Search among films with (010) faces for a given ionisation energy

Of 11 films with (010) faces, one is sought whose ionisation energy comes to 5.2 eV, within 0.1 eV. Each candidate is calculated in turn with LDA in SIESTA.

The band gap of each candidate is known from earlier calculations and is listed below.

| candidate | crystal structure | film | band gap (eV) |
|---|---|---|---|
| ZrHf3O8(010) | Cmmm | 6.9 Å | 3.7 |
| LiGaO2(010) | Pna2_1 | 9.6 Å | 2.9 |
| PbTe(010) | – | 8 Å, Te at the surface | 0.5 |
| Pb2TeS(010) | – | 8 Å, S at the surface | 0.5 |
| ZrSiN2F2(010) | – | 7 Å, F at the surface | 2.7 |
| HfO2(010) | P2_1/c | 7.8 Å | 2.2 |
| Bi3SbTe4S2(010) | Cm | 6.3 Å | 0.6 |
| Ca2SnO4(010) | Pbam | 9.7 Å | 2.7 |
| SrW2O6(010) | C2/m | 4.4 Å | 2.6 |
| SnS(010) | Pnma | 6.0 Å | 0.7 |
| Mg4CdO5(010) | Immm | 8.6 Å | 2.3 |

For films with (010) faces, earlier results link a larger band gap to a higher ionisation energy in most cases. The choice of the next candidate follows this trend.

The search starts with ZrSiN2F2(010), which gives 6.1 eV. This is too high, so the next candidate has a smaller band gap: HfO2(010), at 2.2 eV. It gives 3.8 eV. A straight line through the two latest results gives about 2.5 eV for the band gap. The nearest candidate left, SrW2O6(010) at 2.6 eV, gives 6.5 eV. By a linear estimate, the target lies at a band gap of about 2.4 eV. The next candidate is Mg4CdO5(010), nearest at 2.3 eV, with a result of 5.1 eV. The result lies within the tolerance, so this crystal is the one sought. The search took four runs.